Here we search for the pressure that brings the volume per atom of BaAl2PbO6 (R32) to 10.6 Å³, to within 0.1 Å³. Each trial is a calculation with PET-OMAD-S in UPET 0.3.1. Only 0, 3, 6 and 12 GPa are available as settings for the runs, and any answer must be chosen from among them.

Our first calculation, at 0 GPa, yields 11.2 Å³. With a value that is too high, we can use what physics tells us to pick the next setting. In this case pressure lowers the volume per atom, which points toward 6 GPa, and that setting gives 10.8 Å³.

That step helped, though not enough. Going further, to 12 GPa, we get 10.5 Å³. That result is close enough to the target, 10.6 Å³, and the search ends after three runs. Between the runs, the value would pass through exactly 10.6 Å³ at about 10.00 GPa, according to interpolation.